## The density of states near the Fermi level of Al2CoRu (P4/mmm) as a function of thickness of a film with (110) faces

In this example, runs with PBEsol in VASP are made at different settings of thickness of a film with (110) faces until the density of states near the Fermi level of Al2CoRu (P4/mmm) lies within 0.030 states/eV per atom of 1.105 states/eV per atom. Runs can be carried out at 4.1, 6.2, 8.2 and 10.3 Å, and at no other setting.

We begin at 8.2 Å, which yields 0.947 states/eV per atom. The result falls short of the target, but from one run alone the direction of change is unknown. A second run at 6.2 Å gives 1.088 states/eV per atom. The target is reached within the tolerance after two runs, and the search ends here.